Task: find the biaxial strain in the (11-20) plane that brings the volume per atom of AlGaBiAs (R3m) to 28.817 Å³ (tolerance 0.030 Å³). Method: PBE, program: VASP. Only the following settings are available for calculation: -0.5, 0, +0.5 and +1 %.

The search begins at 0 %, where the value is 28.461 Å³. The current result is too low. It is known that stretching a crystal usually gives it more volume. The search therefore moves to +0.5 %, which yields 28.648 Å³. From the last two runs, a straight line puts the target near +0.95 %. Taking the closest setting, +1 %, gives 28.835 Å³. The result lies within the tolerance, and the search stops here, after three runs.